To find the share of Zr replaced by Ti at which the distance to the site's neighbours of Zr (P6/mmm) comes to 3.100 Å within 0.003 Å, we ran LDA calculations in Quantum ESPRESSO. The possible settings were 0, 2.78, 5.56 and 11.11 %, and runs were restricted to these.

The search began at 2.78 %. The result was 3.055 Å.

Too low. With only one point the direction was unclear, so we ran a second calculation at 11.11 %, which gave 3.041 Å.

The step had gone in the wrong direction, so we tried 0 % on the other side. The result was 3.099 Å.

It lay within the tolerance, and the search stopped there.